For Ag3Sb (P-6m2), we look for the biaxial strain in the (0001) plane that brings the in-plane stress to -3.197 GPa, allowing a tolerance of 0.300 GPa. Each run is an AM05 calculation in VASP 6.6.1. We are restricted here to a fixed set of settings, namely -2, -1, +1 and +2 %.

We start with +1 % and obtain 1.116 GPa. We know that more stretching needs more tensile stress. With the current value too high, this points to -2 % as the next setting, and the run there gives -3.395 GPa. The result is within the tolerance of the target value, so no further runs are needed. In total the search took two runs.